**The share of Sn replaced by Pb at which LaSnO (P4/nmm) reaches the lattice parameter a I was after**

At which share of Sn replaced by Pb does the lattice parameter a of LaSnO (P4/nmm) come to 4.12 Å, within 0.01 Å? I tried to answer this with SevenNet-0 calculations in SevenNet. The settings available to me were limited to 0, 25, 50, 75 and 100 %.

At 75 %, the result is 4.19 Å. Since the value is too high and one run cannot show the direction, I added a run at 100 %. It gives 4.21 Å. Wrong direction. On the other side, at 50 %, the result is 4.17 Å. Right direction, not far enough. The next run, at 0 %, gives 4.12 Å. This falls within the tolerance, and I stopped there.